Target for this search: a defect formation energy of 5.57 eV, within 0.20 eV, among 12 point defects in crystals that contain hafnium. Candidates are calculated in turn with r2SCAN in VASP.

Earlier calculations already provide outward shift of the neighbours for all candidates, summarised in this table.

```
candidate   crystal structure                                             defect  mean outward shift of neighbours (Å)
HfIr3              Cu3Au type                       Ir vacancy, cell of 31 atoms                                 −0.01
ZrHfTi2Si8                 Pm         Ti vacancy (site 2 of 2), cell of 23 atoms                                 −0.07
HfTiO4                  I-4m2                       Hf vacancy, cell of 29 atoms                                  0.17
HfTi2CN2                 P3m1                       Hf vacancy, cell of 23 atoms                                  0.08
Hf2Nb2PC2N             I4/mmm                        P vacancy, cell of 31 atoms                                 −0.11
ZrHfN2                  P-3m1                       Hf vacancy, cell of 31 atoms                                  0.11
HfTiS4                     Pc                Ti-on-Hf antisite, cell of 24 atoms                                 −0.06
Hf2NbC3                I4/mmm                Nb-on-Hf antisite, cell of 30 atoms                                 −0.02
ZrHfCN                   P3m1                        N vacancy, cell of 35 atoms                                  0.06
HfPdSi                   Pnma                Pd-on-Si antisite, cell of 24 atoms                                  0.05
Hf4CN3                   Cmmm                        C vacancy, cell of 31 atoms                                  0.04
ZrHf3O8                 I-42m  Zr-on-Hf antisite (4-fold site), cell of 24 atoms                                  0.02
```

Among point defects in crystals that contain hafnium, a larger outward shift of the neighbours has mostly gone with a higher defect formation energy in earlier results, and the choice here follows this.

Starting with the Ir vacancy in HfIr3, the calculation gives 1.89 eV. Since the result is too low, the Pd-on-Si antisite in HfPdSi is chosen next for its larger outward shift of the neighbours of 0.05 Å, and it gives 1.96 eV. The value lies below the target. A candidate with a larger outward shift of the neighbours is needed. The Hf vacancy in ZrHfN2, at 0.11 Å, gives 4.04 eV. Joining the last two results by a straight line gives an outward shift of the neighbours of about 0.15 Å. The Hf vacancy in HfTiO4, with 0.17 Å, is nearest among those left and yields 18.13 eV. Closest so far is the Hf vacancy in ZrHfN2, at 4.04 eV. Based on the results and the search rule, the wanted outward shift of the neighbours lies between 0.11 Å and 0.17 Å, but none of the candidates still untried falls there. The search is therefore closed without a match.